At which share of Pb replaced by Sn does the maximum atomic spin moment of FePdPb4 (I422) reach 2.6 μB, within 0.1 μB? I answer this with PBE calculations in VASP 6.6.1. The crystal structures were relaxed beforehand with PBEsol. I can run calculations only at the following settings: 0, 25, 50, 75 and 100 %.

Run one, at 75 %: 1.9 μB. This is too low. A single run does not tell me the direction, so I add a run at 50 % and get 2.2 μB. The linear estimate from the last two runs is about 17 %. I run the closest setting, 25 %, and get 2.4 μB. Since the last step helped but did not suffice, I go further, to 0 %, and obtain 2.6 μB. This meets the target within the tolerance, which ends the search after four runs.